Among 8 point defects in crystals that contain silver, one is sought whose defect formation energy equals 0.885 eV to within 0.030 eV. Candidates are calculated one by one with r2SCAN in VASP 6.6.1.

The table lists the maximum shift of a host atom of each candidate, taken from earlier calculations.

| candidate | crystal structure | defect | max. shift of a host atom (Å) |
|---|---|---|---|
| CuAgS | Cmcm | S-on-Ag antisite, cell of 24 atoms | 0.6 |
| Mg14AgSb | P-6m2 | Sb-on-Mg antisite (next to 2 Ag and 10 Mg), cell of 32 atoms | 0.1 |
| MgZnAg6 | P4/mmm | Ag vacancy (next to 8 Ag and 4 Zn), cell of 31 atoms | 0.1 |
| Cu3AgO2 | R-3m | H interstitial, cell of 25 atoms | 0.4 |
| SrAg2Ge2 | I4/mmm | Ag vacancy, cell of 24 atoms | 0.1 |
| Ag3As | P6_3/mmc | Ag interstitial, cell of 25 atoms | 0.7 |
| Ta2Cu3Ag | P3m1 | Ag-on-Ta antisite (next to 6 Cu and 6 Ta), cell of 24 atoms | 0.1 |
| SrAg4SbAs | R3m | Ag-on-As antisite, cell of 28 atoms | 0.5 |

In earlier results for point defects in crystals that contain silver, the maximum shift of a host atom and the defect formation energy mostly rise together: a larger maximum shift of a host atom comes with a higher defect formation energy. The search uses this.

The first candidate is the Ag vacancy in MgZnAg6. Its defect formation energy comes out as 0.640 eV. Since the value is too low, the search moves to a larger maximum shift of a host atom. The H interstitial in Cu3AgO2, with 0.4 Å, gives 0.891 eV. The search is complete. This crystal is the one that was looked for.